For LiNbO2 (P6_3/mmc), the minimum direct gap depends on pressure. The aim is a value of 2.487 eV, within 0.005 eV. The calculations are done with HSE06@PBE in GPAW. A separate method was used for the structures. They were relaxed with PBEsol first. The settings at which a calculation may be performed are restricted to 0, 4, 8 and 16 GPa.

The search begins at 0 GPa. There the value is 2.439 eV. An end setting was tried first, and the value was too low. The remaining settings all lie on one side of it. Next comes 4 GPa, which gives 2.466 eV. A linear estimate from the last two runs points to about 7.1 GPa. The run at 8 GPa is the nearest possible. Its value is 2.490 eV. The target is met within the tolerance. That ends the search after three runs.

Below is a summary of all runs. They follow the order in which they were carried out.

| pressure (GPa) | minimum direct gap (eV) |
|---|---|
| 0 | 2.439 |
| 4 | 2.466 |
| 8 | 2.490 |